# Strain along [0001] under uniaxial stress as a control parameter for the minimum direct gap of GaCuO2 (R-3m)

For GaCuO2 (R-3m), the strain along [0001] under uniaxial stress required to bring the minimum direct gap to 2.66 eV, within 0.01 eV, was established by a series of mTASK calculations with VASP. The crystal structures had been relaxed beforehand with r2SCAN. Runs can be performed only at the settings -0.8, 0, +0.8 and +1.6 %, and no intermediate values are accessible.

A first run at 0 % gave 2.59 eV. The value was too low. To establish the direction of the change, a further run was carried out at −0.8 %, which gave 2.66 eV. Agreement within the tolerance was thereby reached after two runs, and the search was ended.